Which biaxial strain in the (0001) plane gives the wanted volume per atom for LaCo5 (P6/mmm)

At which biaxial strain in the (0001) plane does the volume per atom of LaCo5 (P6/mmm) equal 14.8 Å³, within 0.1 Å³? Calculations with CHGNet 0.3.0 in the chgnet package settle it. The search is limited to -2, -1, 0, +1 and +2 %. Runs cannot be made at any other setting.

A first calculation at 0 % gives 14.5 Å³.
So far the result is too low. Since stretching a crystal usually gives it more volume, the search moves to +1 %. That run gives 14.6 Å³.
A straight line through the last two runs reaches the target at about +3.0 %. The nearest available setting is +2 %. It gives 14.8 Å³.
This is within the tolerance. The search ends.